Which of these 13 crystals that contain aluminium has an effective hole mass of 0.324 mₑ, within 0.020 mₑ? The effective hole mass is calculated with r2SCAN+D3(BJ) in GPAW 26.7.0, one candidate at a time. Each crystal structure had first been relaxed with PBEsol, and these calculations build on that. For each candidate, the band gap is known from earlier calculations:

```
candidate           band gap (eV)
Al3Ga3As4P2 (Cm)            1.728
Al2InSb3 (I-4m2)            1.322
Al3Ga3As2P4 (Cm)            1.691
InAlN2 (Pmc2_1)             1.798
Al3SbAs2 (I-4m2)            1.511
GaAlP2 (P-4m2)              1.912
Al2Ga2SbAs3 (Amm2)          0.745
AlN (wurtzite)              4.906
AlBAsN (R3m)                0.556
Al4AsP3 (P-43m)             1.624
Al4As3P (P-43m)             1.698
AlGaInAs3 (P3m1)            0.654
Li2AlGaTe4 (I-4)            2.017
```

In earlier results for crystals that contain aluminium, the ones with a larger band gap mostly had a larger effective hole mass as well. This serves as a guide for the search.

The search starts with AlN, which gives 0.699 mₑ. Too high. Moving to a smaller band gap, the next choice is Li2AlGaTe4 (2.017 eV), which yields 0.420 mₑ. A straight line through the last two results puts the target at a band gap of about 1.023 eV. Of the candidates left, Al2Ga2SbAs3 comes nearest, at 0.745 eV, and gives 0.181 mₑ. A linear estimate from the last two results points to a band gap of about 1.506 eV. Al3SbAs2, at 1.511 eV, is the nearest of those left, and its result is 0.243 mₑ. Since the result is below the target, a crystal with a larger band gap comes next. InAlN2, at 1.798 eV, gives 0.583 mₑ. From a straight line through the last two points, the target corresponds to a band gap of roughly 1.579 eV. Among the remaining crystals, Al4AsP3 with 1.624 eV comes closest. It gives 0.336 mₑ. This crystal is within the tolerance, and the search is complete.